At what biaxial strain in the (11-20) plane does the density of HfW2MoN4 (P-3m1) come to 13.7 g/cm³, within 0.1 g/cm³? Calculations with PBEsol in VASP 6.6.1 will settle this. We should keep in mind that runs can only be made at the following settings: -1.2, 0, +1.2 and +2.4 %.

The first run, at 0 %, gives 14.1 g/cm³. The value so far is too high. Since stretching a crystal usually lowers its density, the next setting should lie on the side this indicates, and so we take +1.2 %, which gives 13.9 g/cm³. Treating the last two runs as lying on a straight line, the target falls at about +2.4 %. At +2.4 %, the nearest available setting, we find 13.7 g/cm³. This result is within the tolerance, so the search is finished.

For reference, all of these runs are collected here in the order they were carried out.

```
strain (%)  density (g/cm³)
0                      14.1
1.2                    13.9
2.4                    13.7
```